The aim is to identify, among 14 crystals that contain hafnium, a crystal whose refractive index is 2.353 within 0.030. Candidates are calculated sequentially with PBEsol, using VASP 6.6.1.

Earlier calculations give the following values of band gap for the candidates.

```
candidate,band gap (eV)
Li2HfF6 (P-31m),7.64
BaSrHf2O6 (Fm-3m),3.59
Sr6HfO8 (Fm-3m),3.64
Hf2GeSnO8 (Immm),1.98
HfSi4GeN8 (I-4),2.49
HfSnO4 (Cmmm),2.29
ZrHf3O8 (P-42m),4.36
HfPbO3 (P4mm),2.19
HfSi2GeO8 (C2/m),3.24
LiHfAlPd (F-43m),0.83
MgHfO3 (R32),4.70
HfPbO3 (cubic perovskite),2.39
Hf3SnO8 (P-4m2),2.61
ZrHfO4 (P-4m2),4.22
```

Earlier results show that for crystals that contain hafnium the refractive index is mostly lower when the band gap is larger. The choice of candidates follows this trend.

Starting with MgHfO3, the calculated refractive index is 2.002. This is below the target, so a crystal with a smaller band gap is taken next: Sr6HfO8, with a band gap of 3.64 eV. It gives 1.914. The result for Sr6HfO8 moved away from the target, contrary to the rule of thumb, so the band gap alone does not determine the outcome. The search continues. As the result lies below the target, HfSi4GeN8 is chosen next for its smaller band gap of 2.49 eV. It yields 2.348. The result agrees with the target of 2.353 within the tolerance, and this crystal is therefore the one that was sought.